Among 13 films that contain sulfur I want to find one with an electron affinity of 3.1 eV, within 0.1 eV. The electron affinity is computed with HSE06 in VASP for one candidate after another. The geometries used here come from an earlier relaxation with PBEsol, which is a different method. The table below lists the band gap of every candidate, taken from earlier calculations.

```
candidate,crystal structure,film,band gap (eV)
Sn2TeS(11-20),R-3m,4.3 Å,1.6
GeSn2Te2S(11-20),P3m1,8.4 Å,1.0
PdSeS(010),P2_1/c,11.5 Å,0.3
MgCdTeS(11-20),R3m,4.3 Å,3.5
V2SO4(010),–,"12 Å, S at the surface",2.1
BaS(110),rock salt,15.7 Å,2.6
Rb3Tl2AuS3(100),–,"10 Å, Tl at the surface",0.8
Ge3Te2S(010),Cm,6.1 Å,0.8
ZnHg2Te2S(010),Imm2,8.8 Å,1.3
CuAgS(010),Cmcm,13.5 Å,1.1
Pb4Se3S(110),P4/mmm,15.1 Å,1.2
PbS(11-20),NiAs type,8.1 Å,1.5
Ga10Hg5Se6S4(010),–,"9 Å, S at the surface",1.4
```

For films that contain sulfur, I know from earlier results that the electron affinity mostly falls as the band gap rises. Where I need a smaller electron affinity, I pick a candidate whose band gap is larger.

My first choice is ZnHg2Te2S(010), with a result of 4.0 eV.

Since the value lies above the target, I choose a crystal with a larger band gap. This is V2SO4(010) (2.1 eV), which gives 5.3 eV.

The rule of thumb does not hold for V2SO4(010), whose result moved away from the target. Evidently the band gap is not everything. The search goes on. Since the value lies above the target, I choose a crystal with a larger band gap. This is MgCdTeS(11-20) (3.5 eV), which gives 3.1 eV.

The result lies within the tolerance of the target, which makes this the crystal I wanted.